Target: minimum direct gap of AlCuTe2 (single layer) equal to 1.09 eV, tolerance 0.03 eV. Variable: strain along the line at right angles to a shortest lattice vector under uniaxial stress. Method: PBEsol. Program: GPAW 26.7.0. Runs are available only at the following settings: 0, +1.5, +3 and +6 %.

At +1.5 %, the calculated value is 0.95 eV. Result too low. To establish the direction, the next run is at +6 %: 0.47 eV. From a linear estimate the target lies at about +0.2 %. At 0 %, the nearest available setting, the value is 1.10 eV. The search is terminated: the tolerance is satisfied after three runs.